This protocol describes a search through 8 crystals of space group I4/mmm that contain silicon for a shear modulus of 101.8 GPa, within 4.0 GPa. The candidates are calculated one by one with the unnamed code at the r2SCAN level. The table below lists the formation energy of each candidate, known from earlier calculations.

```
candidate  formation energy (eV/atom)
TiCo2Si2                        -0.56
NbSi2                           -0.42
NiSi2                            0.11
ZrCo2Si2                        -0.76
CoSi2                            0.02
MoSi2                           -0.47
Nb2Si2C3                         0.41
WSi2                            -0.31
```

Previous results for crystals of space group I4/mmm that contain silicon suggest a rule we can use here: a higher formation energy mostly comes with a lower shear modulus. We pick candidates accordingly.

We begin with ZrCo2Si2. Result: 125.9 GPa. The value exceeds the target. A candidate with a higher formation energy is TiCo2Si2 (-0.56 eV/atom), and its result is 103.3 GPa. This value matches the target of 101.8 GPa, so the crystal is the one sought, and we stop here.